### Finding a crystal with a chosen longitudinal speed of sound among crystals of two elements

To find which of 9 crystals of two elements has a longitudinal speed of sound of 3.65 km/s within 0.10 km/s, I calculated the longitudinal speed of sound for one candidate at a time with PBE in VASP.

The mean nearest-neighbour distance of every candidate is available from previous calculations, listed below.

```
candidate	mean nearest-neighbour distance (Å)
FeAs2 (Pnnm)	2.36
WPb2 (P6_222)	2.99
InS (rock salt)	2.85
Ba2Te3 (I4_1md)	3.20
ZnPb (CsCl type)	3.17
LuAu (CsCl type)	3.06
BaS2 (C2/c)	2.47
ZrN (NiAs type)	2.30
Ge3As4 (P-43m)	2.51
```

What helps in picking candidates is that, for crystals of two elements, earlier results mostly pair a larger mean nearest-neighbour distance with a lower longitudinal speed of sound.

1. I started with FeAs2, which gives 6.24 km/s.
2. The result is above the target, so I moved to a crystal with a larger mean nearest-neighbour distance, namely InS (2.85 Å). That gives 3.70 km/s.

So this crystal is the one, found after two runs.